### LiAg2BrCl2 (P3m1): adjusting the biaxial strain in the (0001) plane to set the mean nearest-neighbour distance

The question is at which biaxial strain in the (0001) plane the mean nearest-neighbour distance of LiAg2BrCl2 (P3m1) reaches 2.7030 Å, within 0.0020 Å. I answered it with PET-MAD-S 1.6+D3(BJ) calculations in UPET. The set of possible settings is fixed: -1.5, 0, +1.5 and +3 %.

I started at -1.5 %, which gives 2.6767 Å. So far the value is too low. The next setting follows from the fact that stretching a crystal usually moves its atoms apart, which points to 0 %. Its result is 2.6897 Å. Drawing a straight line through the last two results gives roughly +1.5 %. The next run is at +1.5 %, the nearest available setting, and gives 2.7024 Å. This is close enough to 2.7030 Å, and the search ends after three runs.